This section searches 8 crystals of space group P6_3/mmc that contain phosphorus for a minimum direct gap of 2.836 eV, with a tolerance of 0.060 eV. The minimum direct gap is calculated for each candidate in turn, with HSE06@PBE in GPAW 26.7.0. All structures used here had previously been relaxed with PBEsol.

Already available for all candidates is the mean atomic mass, listed here:

```
candidate  mean atomic mass (u)
SrIn2P2                    75.8
Ba3BPO3                    62.7
K3P                        37.1
SrLiP                      41.8
CaIn2P2                    66.3
BaIn2P2                    85.8
Li3P                       12.9
SrAgP                      75.5
```

Earlier results for crystals of space group P6_3/mmc that contain phosphorus show that those with a higher mean atomic mass mostly have a smaller minimum direct gap. This guides the choice of the next candidate. For the first candidate, Ba3BPO3, the result is 2.519 eV. That is too low, so a crystal with a lower mean atomic mass comes next: SrLiP, whose mean atomic mass is 41.8 u. It gives 2.269 eV. The result for SrLiP does not follow the rule of thumb and lies further from the target. Other factors besides the mean atomic mass play a part, and the search goes on. Since the value is too low, the search turns to a lower mean atomic mass, choosing Li3P (12.9 u). It gives 2.873 eV. With this result the target is met, and the search among the crystals is complete.